## Setting the mean nearest-neighbour distance of WMo3Te2S6 (Imm2) through the biaxial strain in the (010) plane

Here is the question. At which biaxial strain in the (010) plane does the mean nearest-neighbour distance of WMo3Te2S6 (Imm2) reach 2.475 Å, within 0.002 Å? We answer it with rev-vdW-DF2 calculations in Quantum ESPRESSO. The catch is that runs exist for -3, -1.5, 0, +1.5 and +3 % and for nothing in between.

Start with −3 %. The value comes out at 2.447 Å. Right now we are too low. From physics, stretching a crystal usually moves its atoms apart. So the next run should use −1.5 %. That run gives 2.455 Å. The value improved but has not reached the target. So we continue to +1.5 %, which gives 2.474 Å. That is close enough to the target. The search took three runs.

Below is the full list of runs. Each row is one run, in the order it was made.

| strain (%) | mean nearest-neighbour distance (Å) |
|---|---|
| −3 | 2.447 |
| −1.5 | 2.455 |
| 1.5 | 2.474 |